Picking a crystal from crystals that contain iridium by its Fermi velocity

Using TPSS in VASP 6.6.1, we calculate the Fermi velocity of 13 crystals that contain iridium one by one until a value of 6.83 ×10⁵ m/s, within 0.10 ×10⁵ m/s, turns up. Below, each candidate appears with its mean atomic mass, which is already known.

```
candidate              mean atomic mass (u)
CoIrSi2 (P4/mmm)                       76.8
IrRu (CsCl type)                      146.6
InIrP (half-Heusler)                  112.7
InIrBi (half-Heusler)                 172.0
TiIr3 (Cu3Au type)                    156.1
RbIrS2 (R-3m)                          85.5
PtIrW2 (Pmm2)                         188.7
TaRh2Ir (P4/mmm)                      144.7
InIrAs (half-Heusler)                 127.3
YIr (CsCl type)                       140.6
TiCoNiIr (Pmmm)                        89.4
CoNiIrMo (Pmmm)                       101.4
ZrTiIrMo (F-43m)                      106.8
```

Among crystals that contain iridium, a higher mean atomic mass has mostly gone with a higher Fermi velocity in earlier results, and this guides which candidate we try.

The first candidate is TiCoNiIr, with a Fermi velocity of 3.23 ×10⁵ m/s.

That's too low, so next is a crystal with a higher mean atomic mass: InIrBi, at 172.0 u. It gives 6.88 ×10⁵ m/s.

With 6.88 ×10⁵ m/s, InIrBi is close enough to 6.83 ×10⁵ m/s, and the search ends after two runs.